Question: which of 10 crystals that contain aluminium reaches a Young's modulus of 92.79 GPa, within 6.00 GPa? I compute candidates one by one using PET-MAD-S 1.6 in UPET 0.3.1.

Earlier calculations give the volume per atom of each candidate:

```
candidate,structure,volume per atom (Å³)
AlGaBSb3,P3m1,25.379
Al2GaSb2P,Imm2,26.052
Al4Cd2Se7S,R3m,22.409
Al3AsP2,C222,21.291
Al3Ga3AsP5,Pmm2,20.781
Al2GaInSb2As2,Pmm2,27.285
AlPd,CsCl type,14.205
YAl2N3,P-3m1,10.321
AlCuO2,P6_3/mmc,9.925
TaAlRu,Amm2,15.287
```

For crystals that contain aluminium, earlier results show volume per atom and Young's modulus mostly moving in opposite directions: a larger volume per atom usually means a lower Young's modulus. I pick candidates accordingly.

I start with Al2GaSb2P, which gives 83.50 GPa. That is too low, so I turn to a crystal with a smaller volume per atom: AlGaBSb3, at 25.379 Å³. It gives 90.74 GPa. The result is close enough to 92.79 GPa. I take this crystal as the answer.